# Which of the crystals of four elements reaches the target effective electron mass

We ask which of 10 crystals of four elements has an effective electron mass of 3.31 mₑ, within 0.07 mₑ, and calculate the effective electron mass one candidate at a time with revTPSS in VASP 6.6.1. The crystal structures stem from an earlier PBE relaxation.

From earlier calculations, the band gap of each candidate is known:

```json
[
  {"candidate": "ScAl2BN4 (P3m1)", "band gap (eV)": 2.34},
  {"candidate": "Li2V3MnO8 (R3m)", "band gap (eV)": 0.42},
  {"candidate": "Si2GeSnO8 (Pm)", "band gap (eV)": 2.16},
  {"candidate": "SiGe2Sn3N8 (Pm)", "band gap (eV)": 0.87},
  {"candidate": "Ba2TiPbO6 (Fm-3m)", "band gap (eV)": 1.34},
  {"candidate": "Li2SnTeO6 (R3)", "band gap (eV)": 1.91},
  {"candidate": "Y2TaNbO8 (C2)", "band gap (eV)": 3.78},
  {"candidate": "NaBiCl2F2 (P4mm)", "band gap (eV)": 2.89},
  {"candidate": "Sr3Zr2HfO9 (P-3m1)", "band gap (eV)": 3.50},
  {"candidate": "Ga2Cd3SnO8 (Cm)", "band gap (eV)": 0.41}
]
```

Among crystals of four elements, a larger band gap mostly goes with a larger effective electron mass, according to earlier results. The search uses this to pick the next candidate. Our first calculation, on Li2V3MnO8, returns 1.89 mₑ. Since the value lies below the target, we choose a larger band gap and calculate Si2GeSnO8 (2.16 eV), which gives 0.30 mₑ. Against expectation from the band gap, the value for Si2GeSnO8 lies further from the target. We carry on with the search. Since the value lies below the target, we choose a larger band gap and calculate Y2TaNbO8 (3.78 eV), which gives 3.34 mₑ. It is the crystal the search is after, so no further candidate is checked.